## Finding the share of O replaced by P that gives SnO2 (rutile) a chosen lattice parameter a

Here the lattice parameter a of SnO2 (rutile) should come out at 4.8272 Å, within 0.0100 Å. The unknown is the share of O replaced by P. We search for it with MACE-MPA-0 runs in MACE 0.3.16. Bear in mind that the runs are limited to 0, 3.12, 6.25 and 12.5 %.

Run one, at 6.25 %, returns 4.9188 Å. That is too high. A second point is needed to see the trend. At 3.12 % the value is 4.8744 Å. That step went the right way but not far enough. We go further, to 0 %. This gives 4.8273 Å. The target is met, so the search finishes.